Screening crystals that contain tin for a target bulk modulus

I search 10 crystals that contain tin for a bulk modulus of 60 GPa, within 3 GPa, calculating each candidate in turn with PET-OMat-S in UPET.

Earlier calculations provide the volume per atom for all candidates, as follows.

| candidate | volume per atom (Å³) |
|---|---|
| TaSi2SnC2 (P3m1) | 14.427 |
| Cu2Ag3PdSn2 (Pm) | 17.251 |
| Mg3ZnGe2Sn2N8 (P1) | 13.101 |
| Si3GeSn2 (Imm2) | 25.749 |
| Au3SiSn3 (Cm) | 23.445 |
| Ni4CuAgSn2 (P4/mmm) | 14.016 |
| Si21GeSn2 (Cm) | 21.626 |
| Mg2SnO4 (Pbam) | 11.537 |
| Si2GeSn (Pmm2) | 24.696 |
| Sn7TeSe6 (C2/m) | 28.466 |

Earlier results for crystals that contain tin show that those with a larger volume per atom mostly have a smaller value of bulk modulus. I use this to choose the next candidate. I start with Sn7TeSe6, which gives 43 GPa. Below the target. A crystal with a smaller volume per atom comes next, Si2GeSn with 24.696 Å³, giving 62 GPa. This crystal meets the target, and I end the search.